The aim of this search is to find the shear strain between [100] and [001] at which the electronic permittivity of BaTiO3 (Amm2) reaches 5.998, within 0.005. Each run is a PBEsol calculation in the unnamed code. The set of settings for which runs can be carried out is fixed to 0, +1.12, +2.25 and +3.38 %.

The search starts at 0 %, where the result is 6.054. Because the first run was made at an extreme setting and came out too high, every remaining choice lies on one side of it. The workflow therefore moves to +1.12 %, and this run returns 5.996.

With this result inside the tolerance, the workflow stops, having used two runs in total. From an interpolation between the calculated runs, the value of exactly 5.998 corresponds to about +1.08 %.